## Al2SiO5 (P-1): setting the uniaxial stress by strain along [001] under uniaxial stress

Using VASP with PBEsol, we look for the strain along [001] under uniaxial stress at which the uniaxial stress of Al2SiO5 (P-1) comes to 5.90 GPa, to within 0.80 GPa. At settings other than -3, -1.5, +1.5 and +3 %, no runs can be done.

The search begins at +3 %, with a result of 8.56 GPa.

So far the result is too high. Because more stretching needs more tensile stress, the search turns to +1.5 %. The run there gives 4.40 GPa.

The search ends without a match. Results for +1.5 % and +3 %, which are neighbours among the available settings, lie on either side of 5.90 GPa, yet both fall outside the tolerance. The nearer one is +1.5 %, with 4.40 GPa. Linear interpolation puts the target at roughly +2.0 %.